## Selecting from crystals of space group Amm2 by maximum zone-centre phonon frequency without LO shift

Which of 12 crystals of space group Amm2 has a maximum zone-centre phonon frequency without LO shift of 332 cm⁻¹, within 20 cm⁻¹? To answer this, we calculate the maximum zone-centre phonon frequency without LO shift with PBEsol in VASP, one candidate at a time. Earlier calculations already give the volume per atom of each candidate, as listed in the table below.

| candidate | volume per atom (Å³) |
|---|---|
| B4AsP3 | 12.05 |
| ScPb2BiO6 | 14.56 |
| RbNbO3 | 13.44 |
| KLaTi2O6 | 11.79 |
| CaTiO3 | 11.52 |
| CsNbO3 | 17.01 |
| Ba3CdO4 | 19.56 |
| Al2In2SbAs3 | 26.95 |
| KNbO3 | 12.83 |
| NaNbO3 | 12.35 |
| Mg4H7F | 10.17 |
| Al3InSb2As2 | 27.24 |

Since earlier results for crystals of space group Amm2 show that a larger volume per atom mostly goes with a lower maximum zone-centre phonon frequency without LO shift, we can use the volume per atom to guide the choice. The search starts with B4AsP3, which gives 790 cm⁻¹. This is too high, so a crystal with a larger volume per atom comes next: Ba3CdO4, with 19.56 Å³. It gives 399 cm⁻¹. This is above the target. A larger volume per atom should help. Al2In2SbAs3 has a volume per atom of 26.95 Å³, and its result is 338 cm⁻¹. That is close enough to 332 cm⁻¹, and the search ends with this crystal.